Matching a required volume per atom within crystals of space group P3m1

Objective: identify which of 9 crystals of space group P3m1 has a volume per atom of 16.2 Å³, within 0.4 Å³. The volume per atom is calculated with optB88-vdW in CP2K 2026.2, one candidate at a time.

The candidates and their known mean atomic mass values are as follows.

```
candidate,mean atomic mass (u)
Al3Ga2InP6,43.4
SiSeS,46.4
TaWTe2Se2,129.7
Al3Ga2InN6,34.9
Al3Ga2InSb6,88.8
AlAgNF,42.0
Al3Ga2InAs6,65.4
Sn5Se7S3,82.8
WSnSe4,103.1
```

The choice of candidate follows a trend seen in earlier results for crystals of space group P3m1. There, a higher mean atomic mass mostly comes with a larger volume per atom. Candidate 1: Al3Ga2InAs6. Result: 24.8 Å³. The last value is too high. Moving to a lower mean atomic mass, the next candidate is Al3Ga2InN6, with 34.9 u. It gives 11.9 Å³. A straight line through the last two results places the target at a mean atomic mass of about 45.1 u. Of the remaining candidates, SiSeS is nearest, at 46.4 u, and gives 20.4 Å³. By a linear estimate from the last two results, the target lies at a mean atomic mass near 40.7 u. AlAgNF, at 42.0 u, is the closest remaining candidate and gives 16.1 Å³. This crystal satisfies the requirement, so no further candidates are checked. Total: four runs.